The aim was to find the strain along [001] under uniaxial stress at which the transverse strain of AlGa4Sb3AsP (Cm) reached −0.337 %, within 0.040 %. Calculations with PBE in the unnamed code were used to answer this. Runs were possible only at the following settings: -3, -1.5, +1.5 and +3 %.

The search began at +3 %, which gave −0.468 %. The run left the value too low. As a crystal that is stretched in one direction usually shrinks across it, the setting was moved to −1.5 %, and the result was 0.294 %.

Because the target lay between the results for −1.5 % and +3 %, the search continued at +1.5 %. This gave −0.257 %. The search ended without a setting that met the tolerance. The target of −0.337 % lay between the results for the neighbouring settings +1.5 % and +3 %, but neither was close enough. The closer of the two was +1.5 %, with −0.257 %. A straight line between the two results reached the target at about +2.1 %.